At which shear strain between [001] and [110] does SnS2 (Fd-3m) attain a minimum direct gap of 1.16 eV, within a tolerance of 0.01 eV? Calculations with PBEsol in GPAW 26.7.0 are used to answer this. All calculations were performed on structures that had been relaxed beforehand with HSE06. The set of admissible settings is restricted to 0, +1.2, +2.4 and +3.6 %.

A first calculation is carried out at 0 %. It gives 1.32 eV.

With the first run placed at the limit of the range and its value above the target, the choice of direction is fixed. The workflow proceeds to +1.2 %, for which the result is 1.28 eV.

Moving in the same direction as before, the next run is made at +2.4 %. It gives 1.23 eV.

On a linear estimate from the last two runs, the target lies near +4.1 %. The closest setting available is +3.6 %, and the result there is 1.16 eV.

This result is within the tolerance, and the search ends after four runs.

The runs described above are listed below in the order in which they were performed.

```
strain (%)	minimum direct gap (eV)
0	1.32
1.2	1.28
2.4	1.23
3.6	1.16
```